At which thickness of a film with (010) faces does the minimum direct gap of Ag2S (Cmcm) come to 1.70 eV, within 0.01 eV? Calculations with r2SCAN, carried out in GPAW, are used to answer this. The settings for which runs can be made are limited to 3.5, 6.9, 10.4 and 13.9 Å. Values between or beyond these cannot be calculated.

The first run, at 13.9 Å, gives 1.67 eV. The first run, at the extreme setting, gave a value that was too low, which leaves only one direction open. The run at 6.9 Å comes next and yields 2.11 eV. As the target lies between the results at 6.9 Å and 13.9 Å, a setting between them, 10.4 Å, is tried next. It gives 1.70 eV. This is within the tolerance, and the search ends here.

The runs described above are listed in the table below, in the order in which they were carried out.

| thickness (Å) | minimum direct gap (eV) |
|---|---|
| 13.9 | 1.67 |
| 6.9 | 2.11 |
| 10.4 | 1.70 |